Runs with PET-OMat-S in UPET determine the biaxial strain in the (010) plane at which ZnCdSi2O6 (Cm) has an in-plane stress of -3.0 GPa, within 0.6 GPa. Only the settings -1.5, -0.75, +0.75 and +1.5 % are available for this search.

Starting at -1.5 %, the calculation gives -6.1 GPa. The current value is too low. It is known that more stretching needs more tensile stress. This points the search to +0.75 %, and the run there gives 2.7 GPa.

The last two runs, joined by a straight line, point to about -0.71 %. The search takes -0.75 %, the nearest available, and obtains -3.0 GPa. With this result inside the tolerance, the search concludes after three runs.